A search for a set volume per atom across crystals of space group P1 that contain phosphorus

We search 9 crystals of space group P1 that contain phosphorus for a volume per atom of 22.40 Å³ within 0.40 Å³, running PET-OMat-S in UPET 0.3.1 on one candidate after another. We have the mean atomic mass for all candidates in advance, as listed here.

```
candidate       mean atomic mass (u)
AlGa6InAs2P6                      56
Al2Ga3InAs4P2                     62
MgMo2P2O10                        29
GaIn5As2P4                        76
AlGa5As4P2                        61
Ga6AsP3N2                         51
GaInAsP                           73
In12BiSb2As3P6                    93
Al4Sb2AsP                         57
```

Earlier results show a trend within crystals of space group P1 that contain phosphorus. A higher mean atomic mass mostly comes with a larger volume per atom, which points to the next candidate.

1. The first calculation, for GaInAsP, returns a volume per atom of 25.04 Å³.
2. Too high. The next choice is Al2Ga3InAs4P2, with a lower mean atomic mass of 62 u, and it returns 23.57 Å³.
3. From the last two results, a linear estimate gives a mean atomic mass of about 53 u. The closest candidate left is Ga6AsP3N2 (51 u), which gives 17.66 Å³.
4. The straight line through the two latest results hits the target near a mean atomic mass of 60 u. AlGa5As4P2, at 61 u, is the nearest remaining choice and returns 22.74 Å³.

This crystal satisfies the target of 22.40 Å³ within the tolerance, and the search closes after four runs.